Finding the biaxial strain in the (001) plane that gives Si2GeO6 (C222) the wanted in-plane stress

Task: find the biaxial strain in the (001) plane at which the in-plane stress of Si2GeO6 (C222) reaches -2.573 GPa, within 0.300 GPa. Calculations use PBEsol in Quantum ESPRESSO. The run grid is fixed at -2.4, -1.2, +1.2 and +2.4 %. Points between these settings cannot be run.

First run, at +2.4 %: 2.764 GPa. The value so far is too high. Since more stretching needs more tensile stress, the next setting is -1.2 %. It gives -1.377 GPa.

By a straight line through the last two results, the target lies at about -2.2 %. Closest setting: -2.4 %. It gives -2.732 GPa. The target was -2.573 GPa. This result is within the tolerance, so the search stops.